We calculate the mean nearest-neighbour distance of Fe2Si (P-3m1) with TM in VASP at several values of the biaxial strain in the (0001) plane until it equals 2.3667 Å within 0.0007 Å. The calculations can be run at -0.5, 0, +0.5 and +1 % and at no other setting.

The first run, at 0 %, gives 2.3629 Å. Value too low. Since stretching a crystal usually moves its atoms apart, next: +0.5 %, giving 2.3671 Å. +0.5 % meets the target with 2.3671 Å. Total: two runs. Interpolated, the value 2.3667 Å itself lies at about +0.452 %.